The question here is at which biaxial strain in the (0001) plane the density of Fe3Au3O8 (R32) reaches 8.595 g/cm³, within 0.010 g/cm³, and we answer it with PBE calculations in VASP 6.6.1. We're limited here, because the only settings available for a run are -3, -2, -1 and 0 %.

Our opening run at -1 % yields 8.558 g/cm³. The value so far is too low, and since stretching a crystal usually lowers its density, the next setting to try is -2 %, which gives 8.620 g/cm³. Here the search ends without a setting that works. The target of 8.595 g/cm³ lies between the results for -2 % and -1 %, which are neighbours among the available settings, but neither result is within the tolerance. The closer of the two is -2 %, with 8.620 g/cm³, and a straight line between the two results would reach the target at about -1.6 %.